Pressure required for a given maximum zone-centre phonon frequency without LO shift of ZnBeS2 (P-4m2)

This entry determines the pressure at which the maximum zone-centre phonon frequency without LO shift of ZnBeS2 (P-4m2) reaches 574 cm⁻¹, within 2 cm⁻¹, using PBEsol calculations in Quantum ESPRESSO. The data cover the settings 0, 1.5, 3 and 6 GPa and no others.

A first calculation at 0 GPa returns 568 cm⁻¹. Too low a value at the very first setting, which lies at one end of the range, leaves settings on one side only. Of these, 3 GPa is tried next and gives 589 cm⁻¹.

On a straight line through the previous two results the target falls at about 0.9 GPa. Running at 1.5 GPa, the nearest setting, gives 579 cm⁻¹. Settings 0 GPa and 1.5 GPa sit next to each other, and their results enclose 574 cm⁻¹ without either falling within the tolerance. Closest is 1.5 GPa, giving 579 cm⁻¹. A linear estimate puts the target at about 0.8 GPa.

The table below gives every run in the sequence in which it was performed.

\begin{tabular}{lr}
\hline
pressure (GPa) & max. phonon at Γ, no LO shift (cm⁻¹) \\
\hline
0 & 568 \\
3 & 589 \\
1.5 & 579 \\
\hline
\end{tabular}